For CdF2 (fluorite), the shortest interatomic distance depends on pressure. Which value gives 2.360 Å, within 0.004 Å? PBE calculations in the unnamed plane-wave code decide. For this search, the available settings are -2, -1, 0, 0.9, 2.1, 15 and 30 GPa. Values in between cannot be calculated.

First try: -1 GPa. This gives 2.382 Å. Here the result is too high. It is known that pressure usually brings the atoms closer together. Following this, we try 2.1 GPa. It yields 2.357 Å. That is close enough to 2.360 Å. The search stops after two runs.